We seek the strain along [0001] under uniaxial stress at which CdSnSb2 (P3m1) has a density of 5.476 g/cm³, within 0.004 g/cm³. The calculations use PBE+rVV10L in VASP 6.6.1. Only the following settings can be computed: 0, +1, +2 and +3 %.

A run at 0 % comes first. It returns 5.532 g/cm³.

The value so far is too high. We know that stretching a crystal usually lowers its density. The next setting is therefore +1 %. It gives 5.504 g/cm³.

A linear estimate puts the target at about +2.0 %. The closest setting we can use is +2 %. This yields 5.476 g/cm³.

The target of 5.476 g/cm³ is met within the tolerance. The search stops here.